Which of 8 crystals of three elements has a minimum optical phonon frequency of 158.02 cm⁻¹, within 6.00 cm⁻¹? We calculate the minimum optical phonon frequency with GFN1-xTB in tblite 0.8.0, one candidate at a time.

Previous calculations supply the bulk modulus for all candidates, which the table shows.

| candidate | structure | bulk modulus (GPa) |
|---|---|---|
| Al4AsP3 | Amm2 | 70 |
| Al2GaAs3 | I-4m2 | 63 |
| Ge3Sn4Pb | P3m1 | 61 |
| MgAg6Cl8 | Fm-3m | 56 |
| Ga4SbAs5 | Cm | 63 |
| AlIn5P6 | P-4m2 | 69 |
| Ti3CN2 | Immm | 247 |
| B6AsP5 | Cm | 161 |

Among crystals of three elements, a higher bulk modulus mostly goes with a higher minimum optical phonon frequency, according to earlier results. This guides our next pick. First we calculate Al2GaAs3, which gives a minimum optical phonon frequency of 59.28 cm⁻¹. Too low. A higher bulk modulus should help, so we try B6AsP5 (161 GPa) and get 162.12 cm⁻¹. That value matches the target, 158.02 cm⁻¹, and the search ends after two runs.